Crystals that contain oxygen and the search for a wanted maximum zone-centre phonon frequency without LO shift

Using rigid-ion Morse in LAMMPS, we calculate the maximum zone-centre phonon frequency without LO shift of 13 crystals that contain oxygen one after the other until one reaches 908.25 cm⁻¹ within 20.00 cm⁻¹.

The starting point is the mean nearest-neighbour distance of each candidate, which earlier calculations supply as follows.

```json
[
  {"candidate": "SiGe2SnO8", "structure": "Cmm2", "mean nearest-neighbour distance (Å)": 1.8641},
  {"candidate": "SrSc2TiO6", "structure": "Imm2", "mean nearest-neighbour distance (Å)": 1.9993},
  {"candidate": "Ti2GeO6", "structure": "C222", "mean nearest-neighbour distance (Å)": 1.7438},
  {"candidate": "Mg4ZnO5", "structure": "C2/m", "mean nearest-neighbour distance (Å)": 2.1052},
  {"candidate": "Sc2ZnO4", "structure": "R3m", "mean nearest-neighbour distance (Å)": 2.0218},
  {"candidate": "MgTiO3", "structure": "R3m", "mean nearest-neighbour distance (Å)": 1.9340},
  {"candidate": "BaAl2SnO6", "structure": "P4/mmm", "mean nearest-neighbour distance (Å)": 2.0176},
  {"candidate": "ZrSi2GeO8", "structure": "R3m", "mean nearest-neighbour distance (Å)": 1.6505},
  {"candidate": "CaZn5O6", "structure": "P-4m2", "mean nearest-neighbour distance (Å)": 1.9948},
  {"candidate": "Mg3Zr2O7", "structure": "I4/mmm", "mean nearest-neighbour distance (Å)": 2.0636},
  {"candidate": "Al2Si2O7", "structure": "Fd-3m", "mean nearest-neighbour distance (Å)": 1.8173},
  {"candidate": "Ca2Zn3O5", "structure": "R3m", "mean nearest-neighbour distance (Å)": 2.0117},
  {"candidate": "CaZnSn2O6", "structure": "R3", "mean nearest-neighbour distance (Å)": 2.0509}
]
```

The choice of the next candidate follows a trend seen in earlier results for crystals that contain oxygen: a larger mean nearest-neighbour distance mostly comes with a lower maximum zone-centre phonon frequency without LO shift.

We begin with ZrSi2GeO8, which gives 1163.01 cm⁻¹. We are above the target and move to SiGe2SnO8, whose mean nearest-neighbour distance of 1.8641 Å is larger. This gives 964.72 cm⁻¹. A linear estimate from the last two results places the target near a mean nearest-neighbour distance of 1.9249 Å. We take MgTiO3, the closest of those left at 1.9340 Å, and obtain 788.40 cm⁻¹. This search does not reach its target of 908.25 cm⁻¹. After three runs, the results and the guiding rule confine the mean nearest-neighbour distance of the wanted crystal to values between 1.8641 Å and 1.9340 Å, a range that no untried candidate occupies. The value nearest to it is 964.72 cm⁻¹, obtained for SiGe2SnO8.